I search for the pressure that gives PtSnS4 (P2/m) a lattice parameter a of 5.0670 Å (tolerance 0.0200 Å), calculating with PBE+D3(BJ) in VASP 6.6.1. Runs are possible at 0, 1, 2 and 4 GPa only, so I have to work with those points.

Starting point: 0 GPa, giving 5.3010 Å.

Pressure usually shortens the lattice parameters. With the current value too high, that points me to 2 GPa, and the run there gives 5.0580 Å.

This is close enough to 5.0670 Å, and the search ends.

For exactly 5.0670 Å, interpolation between the runs gives a setting of about 1.93 GPa.